# Tuning the volume per atom of Si7Ge9 (P3m1) by biaxial strain in the (10-10) plane

For Si7Ge9 (P3m1), we look for the biaxial strain in the (10-10) plane that gives a volume per atom of 21.74 Å³ within 0.02 Å³, using Tersoff calculations in LAMMPS 22 Jul 2025. We restrict the calculations to the settings 0, +0.5, +1 and +1.5 %, since the setup admits no others.

We begin with a run at 0 %. It gives 21.44 Å³. The current value is too low. Since stretching a crystal usually gives it more volume, the search moves to +1 %, which gives 21.75 Å³. This lies within the tolerance, and the search ends after two runs. We interpolate between the runs and find 21.74 Å³ at about +0.968 %.